The question considered is which of 13 crystals that contain oxygen reaches a longitudinal speed of sound of 4.163 km/s, with a tolerance of 0.100 km/s. The longitudinal speed of sound is computed candidate by candidate, with PBE in CP2K.

The following table gives the known mean atomic mass for all candidates.

<table>
<tr><th>candidate</th><th>structure</th><th>mean atomic mass (u)</th></tr>
<tr><td>WPbO4</td><td>I4_1/amd</td><td>75.84</td></tr>
<tr><td>Ba2TiPbO6</td><td>P4mm</td><td>62.57</td></tr>
<tr><td>Ba2TiSnO6</td><td>Fm-3m</td><td>53.72</td></tr>
<tr><td>SiGeO4</td><td>F-43m</td><td>27.45</td></tr>
<tr><td>LuTaO4</td><td>I4_1/amd</td><td>69.99</td></tr>
<tr><td>ZrGeO4</td><td>I-4m2</td><td>37.98</td></tr>
<tr><td>TiSnPb2O6</td><td>P4/mmm</td><td>67.70</td></tr>
<tr><td>PbBiSbO6</td><td>P312</td><td>70.44</td></tr>
<tr><td>SrZrO3</td><td>cubic perovskite</td><td>45.37</td></tr>
<tr><td>BaSrZrTiO6</td><td>F-43m</td><td>46.00</td></tr>
<tr><td>Ba2TiTaO6</td><td>Fm-3m</td><td>59.95</td></tr>
<tr><td>Sc2CdO4</td><td>spinel</td><td>38.05</td></tr>
<tr><td>ReMoO6</td><td>P4mm</td><td>47.27</td></tr>
</table>

The choice of candidate is guided by earlier results for crystals that contain oxygen: where the mean atomic mass is higher, the longitudinal speed of sound is mostly lower.

SiGeO4 is taken first. Its longitudinal speed of sound comes out as 8.562 km/s.

As the result exceeds the target, the next candidate should have a higher mean atomic mass. WPbO4, with 75.84 u, yields 3.436 km/s.

The straight line through the two most recent results reaches the target at a mean atomic mass of about 68.98 u. LuTaO4, whose mean atomic mass of 69.99 u is nearest, yields 4.743 km/s.

A linear estimate from the last two results places the target near a mean atomic mass of 72.59 u. The closest remaining candidate is PbBiSbO6, at 70.44 u, which yields 4.179 km/s.

This value lies within the tolerance, which identifies the crystal sought. The search stops after four runs.